Selecting among crystals that contain sulfur by their static permittivity

Our target is a static permittivity of 9.6, within 0.1, among 15 crystals that contain sulfur. Candidates are calculated one at a time with PBEsol in the unnamed code.

For reference, the table below lists the minimum direct gap of each candidate, taken from earlier calculations.

```
candidate     structure  minimum direct gap (eV)
MgBe3SeS3           R3m                      2.3
Zn3CdSeS3           R3m                      1.4
Mg4TeSe2S            Pm                      1.9
ZnBeS2            I-42d                      3.0
BaNa2SiS4         I-42m                      2.8
Zn6Se5S              R3                      1.4
LiAlS2            I-42d                      3.4
Mg2Zn2CdS5        I-4m2                      2.0
ZnBeS2              R3m                      3.2
MgZnCd2S4            Pm                      1.6
Li2GaInS4           I-4                      2.5
Mg3ZnS4           P-43m                      2.9
AlGaS3              R-3                      1.8
BeS         zinc blende                      5.5
AlCuS2            I-42d                      1.7
```

Earlier work on crystals that contain sulfur shows that their minimum direct gap and static permittivity mostly move in opposite directions: a larger minimum direct gap tends to mean a lower static permittivity. This informs our choice.

The search starts with ZnBeS2 (I-42d), which gives 8.3. To bring the result up, we pick a crystal with a smaller minimum direct gap, namely Li2GaInS4 (2.5 eV), and obtain 8.0. The rule of thumb fails for Li2GaInS4, whose result moved away from the target. The minimum direct gap is clearly not all that counts, but we keep going. To bring the result up, we pick a crystal with a smaller minimum direct gap, namely Mg4TeSe2S (1.9 eV), and obtain 7.7. Contrary to the rule of thumb, Mg4TeSe2S takes us further from the target. The minimum direct gap evidently does not decide everything, and the search goes on. Since the value is too low, the next candidate should have a smaller minimum direct gap. We chose Zn3CdSeS3, with 1.4 eV, and found 9.7. This is close enough to 9.6 to satisfy the tolerance, and we take this crystal as the result.